The density of crystals of space group Pmm2 that contain oxygen: finding a match to a target

The target is a density of 4.8 g/cm³, within 0.2 g/cm³, among 11 crystals of space group Pmm2 that contain oxygen. Each candidate is calculated separately with PBE in SIESTA. Each candidate comes with a known mean atomic mass, listed below.

| candidate | mean atomic mass (u) |
|---|---|
| TiFeSb2O6 | 44.32 |
| BNO2 | 14.20 |
| KLaZr2O6 | 45.64 |
| KLaHf2O6 | 63.10 |
| ZnCdSnO3 | 57.42 |
| AuSn2AsO6 | 60.53 |
| BaHf2SnO6 | 70.90 |
| ZrHClO | 35.92 |
| CsScSO | 56.48 |
| CsGaSO | 62.67 |
| InCuSO | 56.61 |

Among crystals of space group Pmm2 that contain oxygen, a higher mean atomic mass mostly goes with a higher density, according to earlier results. The search uses this.

For AuSn2AsO6, the first candidate, the density is 7.2 g/cm³. The value is too high, so ZrHClO is tried next for its lower mean atomic mass of 35.92 u. It gives 4.2 g/cm³. The last two results, joined by a straight line, suggest a mean atomic mass of about 40.84 u. Among the rest, TiFeSb2O6 (44.32 u) is nearest. It gives 5.3 g/cm³. For a target of 4.8 g/cm³, the search rule and the results so far narrow the mean atomic mass to between 35.92 u and 44.32 u. No untried candidate lies in this interval, so the search stops here. The closest result remains 5.3 g/cm³, for TiFeSb2O6.